### A search among crystals that contain sodium for a prescribed minimum direct gap

The question addressed here is which of 12 crystals that contain sodium has a minimum direct gap of 6.45 eV, within 0.10 eV. The minimum direct gap is calculated with HSE06@PBE in GPAW, one candidate at a time. All values refer to crystal structures that had been relaxed with r2SCAN in an earlier step.

The following table gives the mean atomic mass of every candidate, which is known in advance.

```
candidate    structure  mean atomic mass (u)
Na3TaO8          I-42m                 31.49
K3NaTe2O6          P-3                 40.96
Na3SbO4          I-43m                 31.84
Na3PN2O6          Imm2                 18.66
Na2TaNbSe6          R3                 79.37
Na3ClO           Pm-3m                 24.08
Na2SO4            Fddd                 20.29
Na2AsPH8O10         Pm                 14.54
NaCaHfNbO6       F-43m                 43.05
NaLaSn2O6         Imm2                 49.53
Na2SeO4           Cmcm                 26.99
Na2TaNbO6         Pmm2                 41.58
```

Among crystals that contain sodium, a higher mean atomic mass has mostly gone with a smaller minimum direct gap in earlier results, and the search makes use of this.

A first calculation for Na3SbO4 yields 4.09 eV.

The result lies below the target. Moving to a lower mean atomic mass, the next candidate is Na2AsPH8O10, at 14.54 u, and it gives 6.40 eV.

This identifies the crystal sought, after two runs.